I looked among 13 crystals that contain oxygen for a volume per atom of 9.86 Å³, within 0.20 Å³. The volume per atom was calculated for one candidate after another, with SevenNet-l3i5 in SevenNet 0.13.0. Below, each candidate is listed with its known mean atomic mass.

```
candidate           mean atomic mass (u)
MgCd2O3 (P3m1)                      49.5
K4IrRuO6 (C2)                       45.5
SrCeCuO4 (I4mm)                     50.8
YTiAl2O6 (P4/mmm)                   28.7
Sr2ZrSnO6 (P4/mcc)                  48.1
TiGe3O6 (P4/mmm)                    36.2
Ag2SeO4 (Fddd)                      51.2
Al2Ga2GeO8 (Cm)                     30.3
TaSbO5 (C2/m)                       54.7
K3As5O9 (P31m)                      37.4
SiGe3O8 (Pmmm)                      31.2
Sr2NbGaO6 (P4/mmm)                  43.4
BaTiO3 (P4mm)                       46.6
```

I relied on a trend seen in earlier results for crystals that contain oxygen: where the mean atomic mass is higher, the volume per atom is mostly larger as well.

A first run for Sr2NbGaO6 gives 12.98 Å³. Since the result is too high, the next candidate has a lower mean atomic mass. I chose TiGe3O6 (36.2 u), which gives 11.31 Å³. A straight line through the last two results puts the target at a mean atomic mass of about 29.9 u. Of the remaining candidates, Al2Ga2GeO8 comes nearest, at 30.3 u. It gives 10.76 Å³. Too high, so I looked for a lower mean atomic mass and took YTiAl2O6 (28.7 u). The result is 9.79 Å³. This is the crystal sought, with a value that matches 9.86 Å³ within the tolerance.